Question: at which strain along [001] under uniaxial stress does the minimum direct gap of BaTi2PbO6 (Pmm2) reach 2.10 eV, within 0.01 eV? Calculations with PBE in GPAW are used to answer it. Before these calculations, all structures were relaxed using PBEsol. Only the following settings can be checked: -2, -1, 0, +1 and +2 %.

The first run, at -1 %, gives 2.15 eV. A second point is needed to find the direction, as the value is too high. At +1 % it is 2.24 eV. From the last two points, a linear estimate places the target at about -2.1 %. The run at -2 %, the closest setting, returns 2.10 eV. Since this is within tolerance, the search ends after three runs.